We are looking among 13 crystals that contain zinc for one with a density of 6.8 g/cm³, give or take 0.1 g/cm³. Candidates are calculated one by one with PET-MAD-S 1.6 in UPET 0.3.1.

Each candidate's mean atomic mass is known beforehand and is listed here.

```json
[
  {"candidate": "MgZnCd4S6 (P3m1)", "mean atomic mass (u)": 61},
  {"candidate": "ScZn2Te3Cl (P-6m2)", "mean atomic mass (u)": 85},
  {"candidate": "Zn4Cd8Te4SeS7 (P1)", "mean atomic mass (u)": 82},
  {"candidate": "ZnHg2TeSe2 (Immm)", "mean atomic mass (u)": 125},
  {"candidate": "Sr2ZnP2 (I4/mmm)", "mean atomic mass (u)": 61},
  {"candidate": "ZnCd5Te6 (C2/m)", "mean atomic mass (u)": 116},
  {"candidate": "Mg4ZnCd3Se3S5 (Cm)", "mean atomic mass (u)": 56},
  {"candidate": "Zn3Cd3Te2C2 (Cmm2)", "mean atomic mass (u)": 81},
  {"candidate": "MgZn3Bi2S (P4/mmm)", "mean atomic mass (u)": 96},
  {"candidate": "Zn4Cd2SnPbTe8 (Pm)", "mean atomic mass (u)": 115},
  {"candidate": "ZnCd4Te5 (Imm2)", "mean atomic mass (u)": 115},
  {"candidate": "Mg2ZnS3 (P-3m1)", "mean atomic mass (u)": 35},
  {"candidate": "MgZnCd2Te4 (P-4m2)", "mean atomic mass (u)": 103}
]
```

Earlier work on crystals that contain zinc gives a useful rule of thumb: higher mean atomic mass, mostly higher density. That is what steers the next pick. First up is Mg4ZnCd3Se3S5, with a density of 3.8 g/cm³. Since the value is too low, we try Zn4Cd2SnPbTe8, which has a higher mean atomic mass of 115 u. Result: 5.8 g/cm³. Below target, so on to ZnHg2TeSe2, where the mean atomic mass is higher (125 u). It gives 8.8 g/cm³. The straight line through the two most recent results hits the target at about 118 u in mean atomic mass. Nearest remaining is ZnCd5Te6, at 116 u, giving 6.8 g/cm³. This crystal fits the requirement, which wraps up the search after four runs.